The question addressed here is what biaxial strain in its plane gives GeSb2Se4 (single layer) a mean nearest-neighbour distance of 2.791 Å, allowing a deviation of 0.001 Å. It is answered by calculations with rev-vdW-DF2 in VASP 6.6.1. Runs can be carried out at -0.75, 0, +0.75 and +1.5 % and at no other settings.

The value obtained at 0 %, the starting point, is 2.785 Å. The result up to this point is too low. Given that stretching a crystal usually moves its atoms apart, the setting +1.5 % is taken next, and it gives 2.797 Å. A straight line through the last two runs reaches the target at about +0.75 %. The nearest available setting, +0.75 %, gives 2.791 Å. This agrees with the target of 2.791 Å within the tolerance, and the search ends after three runs.